At which biaxial strain in the (100) plane does the density of BaPd2SeC (P4mm) reach 7.79 g/cm³, within 0.02 g/cm³? Calculations with PBEsol in VASP 6.6.1 answer this. The available settings are -1, 0, +1 and +2 %, and no others.

The first run is at 0 %. It gives 7.76 g/cm³.

The result is too low. Recall that stretching a crystal usually lowers its density. We therefore try -1 % and get 7.84 g/cm³. The search ends without a match. 7.79 g/cm³ falls between the results of the neighbouring settings -1 % and 0 %, but neither is within the tolerance. The closest is 0 %, at 7.76 g/cm³. Interpolating in a straight line gives about -0.4 %.